# Share of Ge replaced by C as a handle on the lattice parameter b of Si4Ge3Sn (P3m1)

The goal is to find the share of Ge replaced by C at which the lattice parameter b for Si4Ge3Sn (P3m1) comes to 4.0264 Å, within 0.0300 Å. I ran PBE calculations in the unnamed plane-wave code at several settings. Keep in mind that runs are only possible at 0, 33.3, 66.7, 83.3 and 100 %, so the answer has to be one of those settings.

First run: 83.3 %, giving 3.4596 Å. The value is below the target, but a single run doesn't show the direction. A second run at 100 % gives 3.3537 Å. The value moved away from the target, so 66.7 %, on the other side, is next. The result is 3.6189 Å. The linear estimate from the last two runs is about 16 %. I used the nearest available setting, 0 %, and got 4.0226 Å. This one is inside the tolerance, which ends the search.